### The mean nearest-neighbour distance of ZnCd5Se5S (Cm) as a function of strain along [010] under uniaxial stress

I sought the strain along [010] under uniaxial stress at which the mean nearest-neighbour distance of ZnCd5Se5S (Cm) comes to 2.5347 Å with a tolerance of 0.0005 Å, running Stillinger-Weber calculations in LAMMPS 22 Jul 2025 at several settings. The available data are limited to the settings -1.2, 0, +1.2 and +2.4 %.

At 0 %, the starting point, the result is 2.5323 Å. The search has so far produced a value that is too low. As stretching a crystal usually moves its atoms apart, the setting to try next is +1.2 %. Its result is 2.5349 Å. The result falls within the tolerance, and two runs were enough to reach it.